We want to find the pressure at which BaGa2As2 (P2_1/c) has a density of 5.987 g/cm³, within 0.030 g/cm³. The runs are done with PBEsol in GPAW. Keep in mind that calculations are available only at 0, 1.5, 3 and 4.5 GPa, so the answer has to be one of these settings.

The first run, at 1.5 GPa, gives 5.798 g/cm³. So far the result is too low. Recall that pressure raises the density. Following that, we try 3 GPa next and obtain 5.977 g/cm³. This is within the tolerance, so the search stops here.